# The Young's modulus of crystals of two elements: a screening

This search goes through 10 crystals of two elements to find a Young's modulus of 50.22 GPa, within 10.00 GPa. We calculate the Young's modulus with PET-OMat-S in UPET 0.3.1 for one crystal at a time. Earlier calculations provide the following values of the volume per atom for the candidates.

\begin{tabular}{lrr}
\hline
candidate & structure & volume per atom (Å³) \\
\hline
CaAg & CsCl type & 25.755 \\
NiSe & P4\_2/mmc & 18.799 \\
FePd & WC type & 13.857 \\
GeS & R3m & 21.120 \\
Co4B3 & C2/c & 8.271 \\
Nb3P & I-42m & 16.675 \\
W6Mo & C2/m & 16.117 \\
Mn3Ni & Cu3Au type & 11.289 \\
TaAs & WC type & 17.626 \\
RhRu3 & Imm2 & 13.825 \\
\hline
\end{tabular}

Among crystals of two elements, a larger volume per atom mostly goes with a lower Young's modulus, as earlier results show. The search uses this to choose its candidates.

A first calculation for Co4B3 yields 257.28 GPa. A larger volume per atom should bring the value down, so we try Nb3P (16.675 Å³) and find 183.23 GPa. The result lies above the target. We therefore turn to NiSe, whose volume per atom of 18.799 Å³ is larger, and obtain 47.49 GPa. That matches the target of 50.22 GPa, and the search stops after three runs.